We look for a density of 3.33 g/cm³, to within 0.08 g/cm³, among 11 crystals that contain chlorine, calculating the candidates one by one with r2SCAN in the unnamed code. The mean atomic mass of each candidate is already known and is listed below.

```
candidate          structure  mean atomic mass (u)
CsCoCl3             P6_3/mmc                    60
CdPb2Cl6              I4/mmm                    82
RbNiCl3             P6_3/mmc                    50
CaClF               P6_3/mmc                    32
Cs2PtI2Cl2              Cmmm                   112
CsSrCl3     cubic perovskite                    65
BaCl2                   Pnma                    69
Cs2AgSbCl6             Fm-3m                    71
Ag4BrCl3               P-43m                    77
SrBiClO2                Cmcm                    73
CaPb2Cl6              I4/mmm                    74
```

To choose the next candidate, we rely on a trend seen in earlier results for crystals that contain chlorine: a higher mean atomic mass mostly comes with a higher density.

Our first choice is Cs2AgSbCl6. Its density is 3.83 g/cm³. Too high, so we move to a lower mean atomic mass and try CsCoCl3 (60 u). Its result is 3.62 g/cm³. Going by a linear estimate through the last two results, the target lies at a mean atomic mass near 45 u. Among the remaining crystals, RbNiCl3 is closest with 50 u, and it gives 3.34 g/cm³. So this is the crystal in question, and no further candidates need to be checked.